We require a crystal, from 12 crystals of space group Cm that contain carbon, whose density is 4.8 g/cm³ (tolerance 0.4 g/cm³). Each candidate is calculated in turn with VASP at the PBEsol level. The mean atomic mass of each candidate is already known and is listed below.

| candidate | mean atomic mass (u) |
|---|---|
| TiTaCN | 64 |
| Si2GeC2 | 31 |
| VSi5SnC5 | 31 |
| Ta3Nb3C2N4 | 75 |
| Ta3Nb2C5 | 79 |
| Sn9C | 108 |
| Si9C | 26 |
| W3Mo2C5 | 80 |
| Si7GeC8 | 23 |
| TiW2CN2 | 76 |
| SiGe4C | 55 |
| Si4Ge3SnC2 | 47 |

Past results for crystals of space group Cm that contain carbon suggest that a higher mean atomic mass mostly means a higher density, and this is used to guide the search.

The first candidate is TiTaCN, with a density of 10.4 g/cm³.

Since the value is too high, the search moves to a lower mean atomic mass and takes Si9C (26 u), which yields 2.5 g/cm³.

Next comes Si4Ge3SnC2, chosen for its higher mean atomic mass of 47 u because the last result was too low, and it yields 4.6 g/cm³.

This is the crystal sought, and the search ends after three runs.